The aim was to find which of 10 crystals that contain nitrogen had a density of 5.39 g/cm³, within 0.10 g/cm³. The density was calculated with LDA in CP2K, one candidate at a time.

For all candidates, the mean atomic mass had been known in advance:

```
candidate   structure  mean atomic mass (u)
GaB5P3N3         Amm2                 21.56
AlGaPN           Pmm2                 35.42
AlGa4N5         I-4m2                 37.59
Ti4CN3           C2/m                 30.69
AlGaIn2N4       P-42m                 47.80
AlGaIn2N4        Pmm2                 47.80
TiN          P6_3/mmc                 30.94
Al5As2P2N         R3m                 36.07
InAlN2          P-4m2                 42.45
Al2Ga3AsN4        R3m                 39.41
```

Among crystals that contain nitrogen, a higher mean atomic mass had mostly gone with a higher density in earlier results, and the candidates were chosen accordingly.

1. First, AlGaIn2N4 (Pmm2) was calculated, giving 6.26 g/cm³.
2. Since the value was above the target, the search moved to a lower mean atomic mass with InAlN2, at 42.45 u, which gave 5.63 g/cm³.
3. A linear estimate through the last two results suggested a mean atomic mass near 40.41 u. The nearest remaining candidate, Al2Ga3AsN4 at 39.41 u, yielded 5.10 g/cm³.

The search ended without a match. From the results so far and the rule that guided the search, the wanted crystal was expected to have a mean atomic mass between 39.41 u and 42.45 u, but none of the untried candidates fell in that range. The closest result was that of InAlN2, at 5.63 g/cm³.